For Ga4SbAsP2 (I-4), a density of 5.035 g/cm³ is wanted, with a tolerance of 0.010 g/cm³. The pressure is changed from run to run, and the density is calculated each time with PBEsol in VASP. The choice of settings is limited, since a run can be set up only at 0, 1.5, 3 and 4.5 GPa.

At 0 GPa, the first run gives 4.938 g/cm³. The result obtained so far is too low. This can be corrected by using the fact that pressure raises the density. On that basis 3 GPa is chosen, giving 5.132 g/cm³.

By a linear estimate through the last two points, about 1.5 GPa would be needed. The run is therefore made at 1.5 GPa, the nearest available setting, and gives 5.038 g/cm³. The result is close enough to the target, 5.035 g/cm³, and no further runs are needed. In total, three runs were made.